Target electron affinity: a search among films that contain tellurium

Target: an electron affinity of 4.945 eV, within 0.050 eV, among 14 films that contain tellurium. Candidates are calculated sequentially with LDA in PySCF. Before these calculations, all structures had been relaxed with PBEsol. The candidates and their band gap, as found in earlier calculations, are as follows.

| candidate | crystal structure | film | band gap (eV) |
|---|---|---|---|
| GeSn4Te2S3(010) | R3m | 6.2 Å | 0.483 |
| Ge2Sb2Te5(010) | Cm | 6.0 Å | 0.478 |
| SnPbTeSe(11-20) | R3m | 6.6 Å | 0.325 |
| LaSbTe(101) | P4/nmm | 7.9 Å | 0.266 |
| Pb2TeS(110) | P4/mmm | 6.3 Å | 0.738 |
| SnPb4Te4Se(11-20) | R3m | 9.1 Å | 0.704 |
| Ge2SnTe2Se(010) | Cm | 8.3 Å | 0.338 |
| PbTe(100) | NiAs type | 8.9 Å | 0.508 |
| Hg2TeSe(110) | – | 9 Å, Te at the surface | 0.486 |
| Sn3Te2S(10-10) | P-3m1 | 7.5 Å | 0.441 |
| CdTe(10-10) | wurtzite | 4.0 Å | 1.903 |
| Li2Te(111) | antifluorite | 11.2 Å | 3.056 |
| ZnSnTeC(11-20) | R3m | 3.8 Å | 0.673 |
| CdHgTeS(11-20) | R3m | 6.6 Å | 0.968 |

Among films that contain tellurium, a larger band gap has mostly gone with a smaller electron affinity in earlier results. The search uses this to decide which candidate to try. The calculation for Ge2Sb2Te5(010), the first candidate, yields an electron affinity of 4.125 eV. Since the value is too low, SnPbTeSe(11-20) is tried next because of its smaller band gap of 0.325 eV. Its result is 4.351 eV. Too low. The next choice is LaSbTe(101), whose band gap of 0.266 eV is smaller, and it yields 4.942 eV. The value is close enough to 4.945 eV, so this is the crystal required.